Aim: to find which of 11 crystals of space group I4mm has a bulk modulus of 151 GPa, within 10 GPa. The bulk modulus is calculated with PBEsol in the unnamed plane-wave code, one candidate at a time. For each candidate, the mean nearest-neighbour distance is already available from previous calculations, as follows.

| candidate | mean nearest-neighbour distance (Å) |
|---|---|
| BaSr3Sb2O | 2.884 |
| Ti3NbGe2 | 2.618 |
| Ta4SeS3N4 | 2.278 |
| In4Bi3Sb | 3.066 |
| ZrHfAlN3 | 2.107 |
| Na2InAgO2 | 2.119 |
| TaNbVC3 | 2.125 |
| BaIn2AuGe | 2.823 |
| TaCrN2 | 2.060 |
| Ta4CrRu3N4 | 2.093 |
| TiWGe | 2.706 |

Among crystals of space group I4mm, earlier calculations indicate that a larger mean nearest-neighbour distance usually goes with a lower bulk modulus, and the search is guided accordingly.

1. Candidate 1: Na2InAgO2. Result: 40 GPa.
2. Below target. Next: TaCrN2, smaller mean nearest-neighbour distance (2.060 Å). Result: 154 GPa.

This crystal is therefore the one sought, and no further candidates are examined.